## Biaxial strain in the (001) plane as a control on the strain normal to the plane of Li6HS2I (C2)

We sought the biaxial strain in the (001) plane at which the strain normal to the plane of Li6HS2I (C2) reached 3.55 % to within 0.30 %, using PBEsol calculations in GPAW 26.7.0. The available runs covered -3, -1.5, +1.5 and +3 % and no other settings.

Starting at +3 %, we obtained -2.62 %. +1.5 % came next and gave -1.38 %. It was chosen because the value had been too low and a crystal that is stretched in a plane usually gets thinner across it. A straight line through the last two runs reached the target at about -4.5 %. The nearest available setting was -3 %, which gave 3.36 %. The value was within the tolerance, which ended the search.

The table below lists all runs described above, in the order in which they were made.

```
strain (%)  normal strain (%)
3                       -2.62
1.5                     -1.38
-3                       3.36
```